Using PET-OMat-S in UPET, we calculate the volume per atom of Ir (fcc) at several values of the share of Ir replaced by Co until it reaches 14.42 Å³, within 0.20 Å³. Calculations are available only at 0, 25, 50, 75 and 100 %, so the answer has to be chosen from among these settings.

At 25 %, the first run gives a value of 13.65 Å³. Since the result is too low and a single point gives no direction, a second run at 0 % is needed. It yields 14.52 Å³. This meets the target of 14.42 Å³ within the tolerance, which ends the search.